The task is to find the share of Cl replaced by Br that puts the formation energy of VCrCl6 (single layer) at -1.10 eV/atom, with a tolerance of 0.01 eV/atom. We calculate with PBEsol, using Quantum ESPRESSO. The available settings are 0, 50, 83.3 and 100 %. There are no runs at any other setting.

We start at 83.3 %. That gives -1.02 eV/atom. 0 % next, since the result is too high and a single run shows no direction. It gives -1.23 eV/atom.

On a straight line through the last two results, the target sits at about 52 %. At 50 %, the nearest setting, we get -1.10 eV/atom. That is within the tolerance, so the search stops here.

The table lists every run described above, in the order in which they were made.

```
share replaced (%)  formation energy (eV/atom)
83.3                                     -1.02
0                                        -1.23
50                                       -1.10
```